Searching crystals that contain phosphorus for a crystal with a target band gap

Among 10 crystals that contain phosphorus, I searched for one whose band gap is 0.4 eV to within 0.1 eV. Each candidate was calculated separately with r2SCAN in VASP.

The candidates and their known mean atomic mass are as follows.

\begin{tabular}{lr}
\hline
candidate & mean atomic mass (u) \\
\hline
In4SbAsP2 (P-42m) & 89.7 \\
SiSnP2 (P3m1) & 52.2 \\
Sr4Bi2PN (Amm2) & 101.7 \\
Y2Mg3P4 (P-43m) & 41.6 \\
NbP (P6\_3/mmc) & 61.9 \\
LaPd2AsP (I4mm) & 91.5 \\
Al3AsP2 (Imm2) & 36.3 \\
Mg2Ge2Sb3P (C2) & 73.8 \\
AlIn3SbP3 (Pmm2) & 73.3 \\
Ga4In4As7P (Pm) & 80.8 \\
\hline
\end{tabular}

For crystals that contain phosphorus, earlier results show that a higher mean atomic mass mostly goes with a smaller band gap, and I choose the next candidate on that basis.

My first calculation was for Sr4Bi2PN. It gave 0.0 eV.

To bring the value up, I picked In4SbAsP2, with a lower mean atomic mass (89.7 u), and got 0.2 eV.

Linear estimate: mean atomic mass of about 77.7 u. Nearest remaining candidate: Ga4In4As7P, 80.8 u. Result: 0.4 eV.

With this result inside the tolerance, I have found the crystal, after three runs.